The goal is a band gap of 1.695 eV for MgZnSe2 (P6_3mc), give or take 0.020 eV. The question is what biaxial strain in the (0001) plane gets there. We use AM05 calculations in SIESTA to find out. The atom positions and cell shapes come from an earlier relaxation with LDA. Runs were possible at a fixed set of settings only. These were 0, +1.2, +2.4 and +3.6 %.

A first calculation at 0 % gives 1.991 eV.

With +2.4 %, the value is 1.703 eV. This setting comes next because the first run, at one end of the range, gave a value that was too high. Only one side was left to try. The target is reached, and the search ends after two runs.